The task is to locate the pressure at which NiCu7 (Cmmm) reaches a change in volume per atom of −2.72 %, with a tolerance of 0.30 %. Calculations were done with MACE-MPA-0 in MACE 0.3.16. Runs are available only at 4, 8, 12 and 16 GPa.

At 8 GPa, the starting point, the result is −5.09 %. Since the value is too low and the direction is not yet known, a second run was made at 12 GPa. It gives −7.11 %.

Drawing a straight line through the last two results puts the target near 3.3 GPa. At 4 GPa, the nearest setting available, the result is −2.74 %. This lies within tolerance of the target of −2.72 %, and the search ends after three runs.

Each run discussed so far appears in the following table, listed in the order it was made.

```
pressure (GPa),change in volume (%)
8,-5.09
12,-7.11
4,-2.74
```